**Looking for the right minimum direct gap among crystals of three elements**

We have 8 crystals of three elements and want the one with a minimum direct gap of 0.95 eV, allowing 0.07 eV. The minimum direct gap is calculated with rev-vdW-DF2 in VASP 6.6.1 for one candidate at a time. Earlier calculations give the mean nearest-neighbour distance of each candidate, listed in the table below.

| candidate | mean nearest-neighbour distance (Å) |
|---|---|
| TiSO (P3m1) | 2.13 |
| WMo2S6 (P-6m2) | 2.41 |
| PbTiO3 (Amm2) | 2.00 |
| SiCN2 (Pmn2_1) | 1.54 |
| Sn2Se3S (P2_1/m) | 2.68 |
| W4Te7S (Cm) | 2.66 |
| PbSb2Te4 (R-3m) | 3.11 |
| Ge2AsF (Pmn2_1) | 2.33 |

Earlier results tell us something useful here: among crystals of three elements, the minimum direct gap is mostly smaller when the mean nearest-neighbour distance is larger. The choice of candidates follows this trend.

First we calculate Sn2Se3S and obtain 0.61 eV.

Too low. Next is WMo2S6, whose mean nearest-neighbour distance is smaller, at 2.41 Å. Its result is 1.54 eV.

A linear estimate gives a mean nearest-neighbour distance of about 2.58 Å for the target. The nearest remaining candidate is W4Te7S (2.66 Å), which gives 0.81 eV.

This is where the search stops without a match. Going by the results so far and the rule we used to pick candidates, the crystal we want should have a mean nearest-neighbour distance between 2.41 Å and 2.66 Å. None of the untried candidates falls in that window. The closest we got was W4Te7S, with 0.81 eV.